### Finding the thickness of a film with (001) faces at which ZrSi2 (Cmcm) reaches a set density of states near the Fermi level

The task is to find the thickness of a film with (001) faces at which ZrSi2 (Cmcm) has a density of states near the Fermi level of 0.39 states/eV per atom, within 0.01 states/eV per atom. The runs use PBEsol in GPAW. Runs can be done only at 3.7, 5.5, 7.3 and 9.1 Å.

At 3.7 Å, the first run gives 0.54 states/eV per atom. Result of the first run: too high, at an extreme setting. That leaves the settings on one side only. Next: 5.5 Å, which gives 0.48 states/eV per atom. Since the last step helped but fell short, 7.3 Å comes next. It gives 0.39 states/eV per atom. Since this lies within the tolerance of the target value, no further runs are needed.

For reference, here are all the runs in the sequence in which they were made.

```
thickness (Å)	DOS within 0.2 eV of the Fermi level (states/eV per atom)
3.7	0.54
5.5	0.48
7.3	0.39
```